Let us ask at what pressure the volume per atom of MnNiPdPt (Pmmm) equals 13.3 Å³, allowing a tolerance of 0.1 Å³. The answer comes from calculations with PBE, made in VASP. For this question the available settings are 0, 4, 8 and 16 GPa, and the answer must be drawn from among them.

Starting at 16 GPa, we find 12.9 Å³.

It helps here to recall that pressure lowers the volume per atom. The value obtained so far is too low, so the next run uses 4 GPa, on the side this indicates, and yields 13.6 Å³.

A linear estimate from the last two runs places the target near 9.1 GPa. We take the nearest available setting, 8 GPa, and obtain 13.3 Å³.

This is close enough to the target, and no further run is needed.